Search among crystals that contain selenium for a given maximum atomic spin moment

Which of 10 crystals that contain selenium has a maximum atomic spin moment of 0.85 μB, within 0.04 μB? Runs with r2SCAN+rVV10 in the unnamed code test one candidate at a time. These calculations start from structures relaxed with another method, PBE+D3(BJ).

The density of states near the Fermi level of every candidate is known from earlier calculations:

| candidate | structure | DOS within 0.2 eV of the Fermi level (states/eV per atom) |
|---|---|---|
| VFeSe2S2 | P-6m2 | 0.3 |
| VMnSe2S2 | P-6m2 | 0.3 |
| VGaSe2S2 | P-6m2 | 0.5 |
| ScVSe2S2 | P3m1 | 0.3 |
| VInSe2S2 | P3m1 | 0.4 |
| VBiSe2S2 | P3m1 | 0.4 |
| VAsSe2S2 | P3m1 | 0.3 |
| VMoSeS3 | P3m1 | 0.1 |
| VCoSe2S2 | P-6m2 | 0.4 |
| VPSe2S2 | P3m1 | 0.2 |

Earlier results for crystals that contain selenium show a trend. Those with a higher density of states near the Fermi level mostly have a larger maximum atomic spin moment. This guides the choice of candidates.

1. The search starts with VGaSe2S2. Result: 1.12 μB.
2. The last result is too high, so the search moves to a lower density of states near the Fermi level. VInSe2S2 (0.4 states/eV per atom) gives 1.02 μB.
3. A straight line through the last two results puts the target at a density of states near the Fermi level of about 0.2 states/eV per atom. Of the candidates left, VPSe2S2 comes nearest with 0.2 states/eV per atom, and it gives 0.88 μB.

It matches 0.85 μB within the tolerance. The search ends with this crystal.